We determine the pressure at which the change in volume per atom of TiO2 (I4_1/amd) reaches -1.67 % within 0.20 %, using PBEsol calculations in Quantum ESPRESSO 7.5. Calculations are available only at the following settings: 3, 6, 9 and 12 GPa.

The first run, at 6 GPa, gives -3.18 %.

Since the value is too low and its dependence on the setting is unknown, a second point at 9 GPa is calculated: -4.64 %.

A linear fit to the two most recent results places the target near 2.9 GPa. At 3 GPa, the nearest setting available, the result is -1.61 %.

This lies within the tolerance, and the search ends.